### Picking a crystal with a given electron affinity from films with (11-20) faces

Which of these 15 films with (11-20) faces reaches an electron affinity of 4.20 eV (within 0.06 eV)? We check one candidate after another with PBE+D3 calculations in CP2K 2026.2. Before these calculations, all structures were relaxed with PBEsol.

Here is the band gap of each candidate, taken from earlier calculations.

```json
[
  {"candidate": "GaInSb2(11-20)", "crystal structure": "P3m1", "film": "8.9 Å", "band gap (eV)": 0.947},
  {"candidate": "Ba2Ag2BiP(11-20)", "crystal structure": "P-6m2", "film": "9.4 Å", "band gap (eV)": 0.584},
  {"candidate": "MgGeAsP(11-20)", "crystal structure": "R3m", "film": "8.0 Å", "band gap (eV)": 0.401},
  {"candidate": "Mg2Zn2Se3O(11-20)", "crystal structure": "–", "film": "8 Å, O at the surface", "band gap (eV)": 1.673},
  {"candidate": "GaIn4As2P3(11-20)", "crystal structure": "R3m", "film": "8.3 Å", "band gap (eV)": 1.190},
  {"candidate": "ZnS(11-20)", "crystal structure": "R3m", "film": "7.6 Å", "band gap (eV)": 2.754},
  {"candidate": "Al2AsP(11-20)", "crystal structure": "R3m", "film": "3.9 Å", "band gap (eV)": 2.112},
  {"candidate": "Mg2ZnS3(11-20)", "crystal structure": "P-3m1", "film": "9.1 Å", "band gap (eV)": 1.017},
  {"candidate": "Zn2SeS(11-20)", "crystal structure": "P3m1", "film": "7.8 Å", "band gap (eV)": 2.480},
  {"candidate": "Si3GeSn2(11-20)", "crystal structure": "P3m1", "film": "4.1 Å, H-capped", "band gap (eV)": 2.031},
  {"candidate": "AlInCu2O4(11-20)", "crystal structure": "P-3m1", "film": "6.1 Å", "band gap (eV)": 0.405},
  {"candidate": "AlInO3(11-20)", "crystal structure": "R3c", "film": "5.2 Å", "band gap (eV)": 1.670},
  {"candidate": "GaAs(11-20)", "crystal structure": "wurtzite", "film": "12.0 Å", "band gap (eV)": 1.162},
  {"candidate": "LaAgO2(11-20)", "crystal structure": "R-3m", "film": "7.6 Å", "band gap (eV)": 2.505},
  {"candidate": "MgZn3O4(11-20)", "crystal structure": "P3m1", "film": "8.1 Å", "band gap (eV)": 1.674}
]
```

The choice is guided by a trend seen in earlier results for films with (11-20) faces: the ones with a larger band gap mostly have a smaller electron affinity.

Our first calculation is for GaIn4As2P3(11-20). The result is 3.91 eV. The result is below the target, so we move to a smaller band gap and try Mg2ZnS3(11-20), at 1.017 eV. It gives 4.02 eV. A linear estimate from the last two results points to a band gap of roughly 0.734 eV. The closest remaining candidate is Ba2Ag2BiP(11-20), at 0.584 eV, which gives 2.95 eV. The result for Ba2Ag2BiP(11-20) moved away from the target, against the rule of thumb, so the band gap is not all that counts here. We carry on with the search. To bring the value up, we choose a crystal with a smaller band gap, namely MgGeAsP(11-20) (0.401 eV). The result is 4.54 eV. From the last two results, a straight line suggests a band gap of about 0.440 eV. Among the remaining crystals, AlInCu2O4(11-20) with 0.405 eV is closest. It gives 4.22 eV. The result falls inside the tolerance, so this crystal is the one we were after.